Which biaxial strain in the (001) plane brings the volume per atom of Ni3Pt3SiGe2 (Pm) to 13.02 Å³, within 0.02 Å³? Calculations with PBEsol, done in VASP 6.6.1, settle this. Runs are possible only at -4.5, -3, -1.5 and 0 %.

Start at -1.5 %. The run gives 13.16 Å³. Result so far: too high. From physics, stretching a crystal usually gives it more volume. The search therefore continues with -4.5 %, which gives 12.88 Å³. From the last two runs, a straight line puts the target at about -3.0 %. At -3 %, the closest setting, the run gives 13.02 Å³. This lies within the tolerance. The search is complete after three runs.